### Finding a suitable net spin moment per atom among crystals of space group Fm-3m

Which of 9 crystals of space group Fm-3m has a net spin moment per atom of 0.404 μB, to within 0.020 μB? We calculate the net spin moment per atom for one candidate at a time, using PBE+U in VASP. Before we begin, it helps to look at the volume per atom of each candidate, known from earlier calculations.

```
candidate   volume per atom (Å³)
Na2LiCrF6                  12.05
Zr3MnO4F6                  11.44
LiTl2NiF6                  13.31
Ti3MnO4F6                   9.80
Hf3MnO4F6                  11.15
Rb2GdAgCl6                 31.65
Sr2VRhO6                   12.04
MnIr3O4F6                  11.23
La2AlFeO6                  11.62
```

Among crystals of space group Fm-3m, a larger volume per atom has mostly gone with a larger net spin moment per atom in earlier results, and this helps us decide what to try next. We start with Sr2VRhO6, whose net spin moment per atom comes out as 0.000 μB. Too low. Following the rule of thumb, we move to a larger volume per atom and try LiTl2NiF6 (13.31 Å³), which gives 0.000 μB. That falls short of the target, so we choose a candidate with a larger volume per atom, namely Rb2GdAgCl6 at 31.65 Å³. The calculation gives 0.700 μB. It is worth pausing to see why we stop here. The guiding rule, together with what we have calculated, tells us that volume per atom ought to lie between 13.31 Å³ and 31.65 Å³. When we check the remaining candidates, none of them does. The best result we obtained was for Rb2GdAgCl6, at 0.700 μB, after three runs in all.